Among 10 crystals that contain fluorine, we are looking for one with a minimum direct gap of 5.862 eV, within 0.200 eV. We compute the minimum direct gap for one crystal after another, using PBE in FLEUR. One thing to keep in mind is that the structures were relaxed with LDA before these calculations were done.

We don't have to calculate the mean atomic mass. It is already known for all candidates:

| candidate | mean atomic mass (u) |
|---|---|
| CsGaF4 (I-4m2) | 46.44 |
| NaBiF4 (R-3m) | 51.33 |
| GaTlF4 (I-4m2) | 58.35 |
| Cs2InBiF6 (Fm-3m) | 70.36 |
| LiBiF4 (R-3m) | 48.65 |
| CsSnF3 (cubic perovskite) | 61.72 |
| RbF (rock salt) | 52.23 |
| CaF2 (fluorite) | 26.02 |
| CsPbF3 (cubic perovskite) | 79.42 |
| Cs2TlBiF6 (Fm-3m) | 79.32 |

For crystals that contain fluorine, earlier results suggest that a higher mean atomic mass mostly goes with a smaller minimum direct gap. That tells us which candidate to try.

First up is CaF2, with a minimum direct gap of 8.021 eV.

The result exceeds the target, so a higher mean atomic mass is needed. CsGaF4 has 46.44 u and gives 5.976 eV.

CsGaF4 meets the target with 5.976 eV. That took two runs.